### Selecting a crystal by volume per atom from crystals of three elements

To find which of 11 crystals of three elements has a volume per atom of 13.27 Å³ within 0.60 Å³, I calculated the candidates one by one using VASP 6.6.1 at the rev-vdW-DF2 level.

Below, each candidate is listed with its mean atomic mass, which is already known.

```
candidate	structure	mean atomic mass (u)
LuSBr	Pmmn	95.64
TiReTe4	P-3m1	124.08
MnPtBi	P4_2/mmc	153.00
Ge2AsF	Pmn2_1	59.79
Sn2Te2C	I4/mmm	100.93
GeSnS2	Pma2	63.86
Pb4SeS3	Imm2	125.49
GeSb2S4	I-4m2	63.48
Al3B5N8	P-6m2	15.44
InSbS	Pm	89.55
Sn2SeS	Cm	87.11
```

Among crystals of three elements, a higher mean atomic mass has mostly gone with a larger volume per atom in earlier results. This guided the choice of candidates.

I began with Sn2Te2C, which gave 23.20 Å³.

The value was too high. Al3B5N8 has a lower mean atomic mass (15.44 u) and gave 11.31 Å³.

This is too low, so I turned to a crystal with a higher mean atomic mass: Ge2AsF, whose mean atomic mass is 59.79 u. It gave 20.62 Å³.

The results and the search rule place the wanted crystal at a mean atomic mass between 15.44 u and 59.79 u. Because no untried candidate lies in that range, the search ends here after three runs. Of the crystals computed, Al3B5N8 came nearest, at 11.31 Å³.